We want the biaxial strain in the (001) plane at which ZrHf4CN4 (Imm2) has a volume per atom of 11.77 Å³, give or take 0.02 Å³. The runs below use MACE-MPA-0 in MACE. For this one, runs can be done at -2.4, -1.6, -0.8 and 0 % and nowhere in between.

The run at 0 % is the starting point, and it yields 11.89 Å³. The value so far is too high. Since stretching a crystal usually gives it more volume, the next setting to try is −1.6 %, and that gives 11.65 Å³. Drawing a straight line through the last two points puts the target near −0.80 %. The closest setting I can use is −0.8 %, and it gives 11.77 Å³. That is within the tolerance, so the search stops here.